## Finding the pressure that gives PtSi (Pnma) a chosen density

We look for the pressure that brings the density of PtSi (Pnma) to 12.4 g/cm³ within 0.1 g/cm³, calculating with PET-MAD-S 1.6 in UPET 0.3.1. Calculations are available only at the following settings: 0, 3, 6 and 12 GPa.

At 0 GPa, the starting point, the calculation gives 12.2 g/cm³. The present result is too low, and pressure raises the density. This points to 3 GPa as the next setting. There the value comes out at 12.4 g/cm³. The result lies close enough to the target of 12.4 g/cm³, and the search stops after two runs.